### Searching crystals that contain tantalum for a wanted mean nearest-neighbour distance

Our aim was to find a candidate among 13 crystals that contain tantalum with a mean nearest-neighbour distance within 0.0200 Å of 2.5515 Å. The calculations were done one crystal at a time in VASP 6.6.1 with PBEsol.

We already have the mean atomic mass for all candidates. It is given in the following table.

| candidate | structure | mean atomic mass (u) |
|---|---|---|
| Ta2NbMo3 | P4/mmm | 123.8 |
| Ta2Si3Ge | P4mm | 86.5 |
| Ta2VRu3Si3 | Amm2 | 88.9 |
| TaVP2 | P4/mmm | 73.5 |
| TaNbAg2O6 | R-3 | 58.6 |
| ZrTa2PbSe8 | Cm | 107.7 |
| Ti3Ta2CuPt4 | P4mm | 134.9 |
| TaAsO | P2_1/c | 90.6 |
| TaNbAl6 | Cmmm | 54.5 |
| TiTaCo2Si2 | Pmn2_1 | 67.1 |
| Ta7Fe6 | R-3m | 123.2 |
| Ta3NbSe10 | Pm | 101.8 |
| TiTa2 | cubic Laves | 136.6 |

For crystals that contain tantalum, a higher mean atomic mass usually goes along with a larger mean nearest-neighbour distance, based on earlier results. This helped us choose the next candidate. The first candidate is Ta2NbMo3, and its mean nearest-neighbour distance comes out as 2.7661 Å. This is higher than we want, so we went to Ta3NbSe10, whose mean atomic mass of 101.8 u is lower. We get 2.4735 Å. From a straight line through the last two results, the target lies at a mean atomic mass of about 107.7 u. The nearest candidate left is ZrTa2PbSe8, with 107.7 u, giving 2.5016 Å. Following a straight line through the last two points, the target should be at a mean atomic mass of roughly 118.2 u. Ta7Fe6 (123.2 u) is the closest remaining candidate, and it gives 2.5413 Å. So this is the crystal we were looking for.